## BaSrTi2O6 (Amm2): which strain along [001] under uniaxial stress gave the maximum zone-centre phonon frequency without LO shift we were after

What we set out to find was the strain along [001] under uniaxial stress that brought the maximum zone-centre phonon frequency without LO shift of BaSrTi2O6 (Amm2) to 693 cm⁻¹ within 1 cm⁻¹, using PBEsol calculations in VASP 6.6.1. Only the settings -4.5, -3, -1.5 and 0 % are admissible for the calculations.

To begin with we ran at 0 %, and the result was 715 cm⁻¹.

That first run, at the outermost setting, gave a value that was too high. Nothing lay past it, so we went the other way to -1.5 %, and the result was 708 cm⁻¹.

From the last two runs, a linear estimate gave about -4.7 %. We could not run exactly there, so we took -4.5 % and got 693 cm⁻¹.

This result was close enough to the target of 693 cm⁻¹, and the search ended after three runs.

The table below lists every run described above, in the order they were made.

| strain (%) | max. phonon at Γ, no LO shift (cm⁻¹) |
|---|---|
| 0 | 715 |
| -1.5 | 708 |
| -4.5 | 693 |